The task is to find, among 12 crystals of two elements, a crystal whose maximum zone-centre phonon frequency without LO shift is 342.1 cm⁻¹ to within 20.0 cm⁻¹. The maximum zone-centre phonon frequency without LO shift is computed with PET-MAD-S 1.6 in UPET, one crystal after another. Before starting, it helps to collect what earlier calculations tell us about the mean nearest-neighbour distance of each candidate:

```json
[
  {"candidate": "AlIr", "structure": "CsCl type", "mean nearest-neighbour distance (Å)": 2.60},
  {"candidate": "ZnAl", "structure": "WC type", "mean nearest-neighbour distance (Å)": 2.78},
  {"candidate": "WSe3", "structure": "P4/ncc", "mean nearest-neighbour distance (Å)": 2.35},
  {"candidate": "PtPb4", "structure": "Ccce", "mean nearest-neighbour distance (Å)": 2.91},
  {"candidate": "Ta3Sb", "structure": "Pm-3n", "mean nearest-neighbour distance (Å)": 2.71},
  {"candidate": "TiO2", "structure": "rutile", "mean nearest-neighbour distance (Å)": 1.95},
  {"candidate": "InAu5", "structure": "R32", "mean nearest-neighbour distance (Å)": 2.94},
  {"candidate": "Ti2Ta", "structure": "P3m1", "mean nearest-neighbour distance (Å)": 2.72},
  {"candidate": "AgSb", "structure": "WC type", "mean nearest-neighbour distance (Å)": 2.98},
  {"candidate": "ZrN", "structure": "NiAs type", "mean nearest-neighbour distance (Å)": 2.29},
  {"candidate": "TiS", "structure": "NiAs type", "mean nearest-neighbour distance (Å)": 2.48},
  {"candidate": "TaAs", "structure": "WC type", "mean nearest-neighbour distance (Å)": 2.62}
]
```

Among crystals of two elements, a larger mean nearest-neighbour distance has so far mostly gone with a lower maximum zone-centre phonon frequency without LO shift. This guides the choice of the next candidate.

Starting with PtPb4, we find a maximum zone-centre phonon frequency without LO shift of 106.8 cm⁻¹. As the value falls short of the target, the next candidate is chosen with a smaller mean nearest-neighbour distance. This is AlIr (2.60 Å), which yields 281.3 cm⁻¹. Drawing a straight line through the last two results, we expect the target at a mean nearest-neighbour distance of roughly 2.49 Å. We take TiS (2.48 Å) and obtain 330.8 cm⁻¹. We have found the crystal we were looking for, after three runs.